Goal for SiC (R3m): find the strain along [0001] under uniaxial stress at which its mean nearest-neighbour distance reaches 1.8951 Å, within 0.0004 Å. We calculate this with MACE-MPA-0+D3(BJ) in MACE 0.3.16. The available settings are limited to 0, +1.2, +2.4 and +3.6 %, and the answer must be sought among these.

Starting point 0 %, result 1.8865 Å. +1.2 % is the next setting to try, since the current value is too low and stretching a crystal usually moves its atoms apart. It comes out at 1.8893 Å. The linear estimate says about +3.7 %. We ran the nearest available setting, +3.6 %, and got 1.8948 Å. That is within the tolerance, so the search stops here after three runs.